This part asks at which pressure the density of KLaZr2O6 (Pmm2) comes to 5.42 g/cm³, with a tolerance of 0.01 g/cm³. To answer this, calculations were run with MACE-MPA-0 in MACE 0.3.16. Calculations can only be carried out at the following settings: 0, 2, 4, 6 and 8 GPa.

At 0 GPa, the first calculation gives 5.14 g/cm³. Because pressure raises the density, and the value at this point is too low, it makes sense to move to 2 GPa. This run gave 5.21 g/cm³. Drawing a straight line through the last two results puts the target at about 8.0 GPa. The closest available setting is 8 GPa, and there the value is 5.42 g/cm³. This is within the tolerance of the target, so the search ends here.